The aim is to find the biaxial strain in the (0001) plane at which the volume per atom of TiSe (NiAs type) reaches 17.103 Å³, within 0.050 Å³. Calculations with rev-vdW-DF2 in VASP are used to answer this. Runs can be performed at -2.4, -1.2, 0, +1.2 and +2.4 %, and at no settings in between.

A first calculation at 0 % returns 17.011 Å³. At this point the result is too low. It is known that stretching a crystal usually gives it more volume. This points the search toward +1.2 %, where the value is 17.268 Å³. Both neighbouring settings, 0 % and +1.2 %, miss the tolerance, although the target of 17.103 Å³ lies between their results. The search therefore reports 0 % as the closest, with 17.011 Å³. Interpolating linearly between the two results gives an estimate of about +0.4 %.